At what share of Se replaced by S does the lattice parameter a of GaSe (single layer) come to 3.6011 Å? A result within 0.0060 Å is accepted, and each run is made with LDA in CP2K. The settings at which a calculation may be performed are restricted to 0, 16.7, 66.7, 83.3 and 100 %.

The search is begun at 66.7 %, where 3.6203 Å is found. A value above the target is obtained, and a second point is needed to see the trend. At 100 %, the result is 3.5573 Å. If the last two points are joined by a straight line, the target is met at roughly 77 %. At 83.3 %, the nearest setting that can be used, the result is 3.5892 Å. The target of 3.6011 Å cannot be met with the available settings. It falls between the results for the adjacent settings 66.7 % and 83.3 %, neither of which is close enough. The setting 83.3 % is the nearest, with 3.5892 Å. By straight-line interpolation, the target would be reached at about 77 %.

The runs are collected in the following table, in the order in which they were made.

```
share replaced (%)	a (Å)
66.7	3.6203
100	3.5573
83.3	3.5892
```